Which of the 12 crystals of four elements has a volume per atom of 12.215 Å³, within 0.700 Å³? To answer this, candidates were calculated one after another with PET-OMat-S in UPET. The mean atomic mass, which is already known for every candidate, is listed below.

| candidate | mean atomic mass (u) |
|---|---|
| AlBPN (Cm) | 20.69 |
| VGeSnC (P-4m2) | 63.57 |
| SrCaMg4Sb4 (P2/m) | 71.20 |
| PtPb3TeSe3 (P4/mmm) | 147.65 |
| ZrHfRu3N5 (Imm2) | 64.30 |
| ReWMoO9 (P2/m) | 50.83 |
| YAlBN3 (P3m1) | 28.12 |
| Ge8Te4SeS3 (R-3m) | 79.16 |
| Sc2InB2N5 (R-3m) | 29.64 |
| MnFeNi4Pt2 (Pmm2) | 91.96 |
| CoCuAgSn (R3m) | 87.26 |
| BaAl2SnO6 (R32) | 40.60 |

Earlier data for crystals of four elements suggest that the mean atomic mass and the volume per atom vary together: where the mean atomic mass is higher, the volume per atom is mostly larger as well. The choice of candidates followed this pattern. The initial candidate was CoCuAgSn, whose volume per atom came out at 15.732 Å³. With the result above the target, the search moved to SrCaMg4Sb4, whose mean atomic mass is lower at 71.20 u, and obtained 29.849 Å³. SrCaMg4Sb4 did not follow the expected trend and moved the result away from the target. Since the mean atomic mass evidently does not account for everything, further candidates were calculated. To lower the value, a candidate with a lower mean atomic mass was selected. AlBPN, with 20.69 u, gave 11.974 Å³. The calculation for AlBPN gave 11.974 Å³, which satisfies the target of 12.215 Å³. In total, three runs were required.